## Adjusting thickness of a film with (001) faces to reach a chosen net spin moment per atom in MnSe (rock salt)

At which thickness of a film with (001) faces does the net spin moment per atom of MnSe (rock salt) come to 2.335 μB, within 0.002 μB? Calculations with LDA, run in CP2K, are used to settle this. Calculations are limited to a fixed set of settings, namely 5.1, 7.7, 10.2 and 12.8 Å.

The first run, at 5.1 Å, gives 2.340 μB. With the starting setting at the edge of what is available and its result above the target, the search can only proceed in one direction. It moves to 7.7 Å, where the calculation returns 2.335 μB. The result is within the tolerance, so the workflow accepts it and stops the search.